I want to know at which thickness of a film with (110) faces the mean nearest-neighbour distance of TiAl (P4/mmm) comes to 2.8131 Å, within 0.0006 Å. To find out, I run EAM calculations in LAMMPS 22 Jul 2025. For this question, I am limited to 4, 8, 12 and 16 Å.

My first run is at 8 Å. The result is 2.8042 Å.

The value so far is too low, but I do not yet know which way to go. A second run at 16 Å gives 2.8127 Å.

With this I have reached 2.8131 Å within the tolerance, after two runs in all.